Finding the share of Sb replaced by N at which InSb (zinc blende) reaches a target mean nearest-neighbour distance

The aim is to find the share of Sb replaced by N at which InSb (zinc blende) has a mean nearest-neighbour distance of 2.14 Å, to within 0.03 Å. The runs use PBEsol in Quantum ESPRESSO 7.5. Only a fixed set of settings can be run here: 0, 25, 50, 75 and 100 %.

Run one is at 25 % and yields 2.46 Å.
The value is above the target. To see which way the setting acts, we try 0 % and get 2.82 Å.
Going by a straight line through the last two results, the target should be near 47 %. At 50 %, the nearest setting, we get 2.37 Å.
The linear estimate from the last two runs is about 76 %. The closest available setting is 75 %, and it gives 2.29 Å.
The direction is right but the step was too short. Going further, to 100 %, gives 2.16 Å.
Good enough. The search is finished.

Every calculation mentioned above appears below, in running order.

| share replaced (%) | mean nearest-neighbour distance (Å) |
|---|---|
| 25 | 2.46 |
| 0 | 2.82 |
| 50 | 2.37 |
| 75 | 2.29 |
| 100 | 2.16 |